Thickness of a film with (100) faces and the surface energy of ZrGeTe (P4/nmm)

This section asks one question. What thickness of a film with (100) faces gives ZrGeTe (P4/nmm) a surface energy of 1.329 J/m², within 0.003 J/m²? Runs with PBEsol in VASP 6.6.1 settle it. Only the settings 3.9, 7.8, 11.6 and 15.5 Å are available for runs.

The search begins at 11.6 Å, with a result of 1.336 J/m². The result exceeds the target. We need a second point to find the direction. At 7.8 Å we get 1.329 J/m². The result lies within the tolerance. No further runs are needed.